The aim here is to find the biaxial strain in the (10-10) plane at which Cu7Ag (P-6m2) has a strain normal to the plane of 1.278 % to within 0.200 %. We address this with PBEsol in VASP. Runs are available at -1.5, -0.75, +0.75 and +1.5 % and at no other settings.

Our first calculation was done at −1.5 %. It yields 1.730 %. The value so far is too high. Since a crystal that is stretched in a plane usually gets thinner across it, the next run moved to −0.75 %, which gave 0.910 %. Between −1.5 % and −0.75 %, two neighbouring settings, the result passes through 1.278 %, yet neither run is within the tolerance. We therefore report −0.75 % as the closest, at 0.910 %, and note that linear interpolation gives about −1.09 %.